## The volume per atom of La2NiO4 (I4/mmm) as the biaxial strain in the (110) plane is varied

Using VASP 6.6.1 and PBEsol, we look for the biaxial strain in the (110) plane at which the calculated volume per atom of La2NiO4 (I4/mmm) equals 13.3 Å³, allowing a deviation of 0.1 Å³. You are limited to the settings -2.4, -1.2, 0, +1.2 and +2.4 %, and no runs can be made at values in between.

As a starting point we take 0 %, and the result is 13.0 Å³. Our current result is too low, and we know that stretching a crystal usually gives it more volume. This tells us which side of the range to search, and the next run, with +1.2 %, gives 13.1 Å³. If we draw a straight line through the two most recent results, it meets the target near +3.6 %. We therefore run at +2.4 %, the closest setting we can use, and get 13.3 Å³. This result is within the tolerance, which completes the search.